Searching crystals of space group I-4 for a target density

Which of 11 crystals of space group I-4 has a density of 3.080 g/cm³, within 0.100 g/cm³? Candidates are calculated one at a time with PBEsol in GPAW. Below, each candidate with its mean atomic mass, which is known beforehand.

| candidate | mean atomic mass (u) |
|---|---|
| AlAsO4 | 27.7 |
| AlBiO4 | 50.0 |
| Be2GeSnP4 | 41.7 |
| CrAgMoBiO8 | 49.4 |
| SiSnS4 | 45.8 |
| Zr5SiN8 | 42.6 |
| CdCu2SnSe4 | 84.3 |
| Zr2HfSnS8 | 61.3 |
| AlSbO4 | 35.5 |
| BaSrWMoO8 | 52.7 |
| Ga4SiGeSe2 | 67.2 |

Guiding the choice: in earlier results for crystals of space group I-4, those with a higher mean atomic mass mostly had a higher density.

A first calculation on CdCu2SnSe4 returns 5.816 g/cm³. Too high. Next is AlBiO4, which has a lower mean atomic mass (50.0 u), giving 4.258 g/cm³. The result lies above the target, so the search moves to a lower mean atomic mass. AlSbO4, at 35.5 u, gives 3.084 g/cm³. Close enough to 3.080 g/cm³. This crystal is the one, found after three runs.